Task: find the biaxial strain in the (111) plane at which the in-plane stress of SiGe7 (P-43m) reaches 1.3 GPa, within 0.3 GPa. Calculations use Tersoff in LAMMPS. The available settings are limited to -1.6, -0.8, +0.8 and +1.6 %, and no runs are possible in between.

The first run, at +1.6 %, gives 2.8 GPa. The result so far is too high, and more stretching needs more tensile stress. On that basis the search continues with -0.8 %, which returns -1.5 GPa.

The last two runs, joined by a straight line, point to roughly +0.76 %. Run at +0.8 %: 1.5 GPa. This agrees with the target within tolerance, which ends the search.